The question is which thickness of a film with (010) faces gives AlBN2 (Pmc2_1) an ionisation energy of 6.000 eV, with a tolerance of 0.002 eV. HSE06 calculations in VASP settle it. The calculations start from structures already relaxed with PBEsol. Runs are restricted to 5, 10, 15 and 20.1 Å, and the search is confined to these settings.

The search begins at 10 Å, with a result of 5.982 eV. That is too low, and one run does not show which way to go, so a second run follows at 5 Å. It gives 5.892 eV. Since the last step went the wrong way, the next run is at 15 Å, on the opposite side. It gives 6.000 eV. This is within the tolerance. The search is complete after three runs.